Goal: find among 10 crystals of space group R3m a crystal whose maximum zone-centre phonon frequency without LO shift is 835.30 cm⁻¹, within 20.00 cm⁻¹. Each candidate was calculated separately with SevenNet-0 in SevenNet 0.13.0. Values of mean nearest-neighbour distance for all candidates were available from earlier calculations:

| candidate | mean nearest-neighbour distance (Å) |
|---|---|
| Li2Cd2PN | 2.3621 |
| K5AuCS | 2.7856 |
| Hf2GeN4 | 2.0165 |
| MgInAsSe | 2.6254 |
| In7As6P | 2.6518 |
| Na2Li2SeS | 2.7156 |
| KAsCO | 1.7845 |
| InAuTeSe | 2.6693 |
| AlGaSbAs | 2.5294 |
| Si7GeC8 | 1.8987 |

Earlier results had shown that, for crystals of space group R3m, the mean nearest-neighbour distance and maximum zone-centre phonon frequency without LO shift mostly move in opposite directions, a larger mean nearest-neighbour distance going with a lower maximum zone-centre phonon frequency without LO shift. This informed the choice.

1. The first candidate was In7As6P, and its maximum zone-centre phonon frequency without LO shift came out as 291.89 cm⁻¹.
2. The result fell short of the target, so we went to Li2Cd2PN, whose mean nearest-neighbour distance of 2.3621 Å is smaller. It gave 373.46 cm⁻¹.
3. Too low. The next candidate, Hf2GeN4, had a smaller mean nearest-neighbour distance of 2.0165 Å and came out at 775.35 cm⁻¹.
4. A straight line through the last two results put the target at a mean nearest-neighbour distance of about 1.9649 Å. The nearest remaining candidate was Si7GeC8 (1.8987 Å), which gave 839.15 cm⁻¹.

So this was the crystal in question, found after four runs.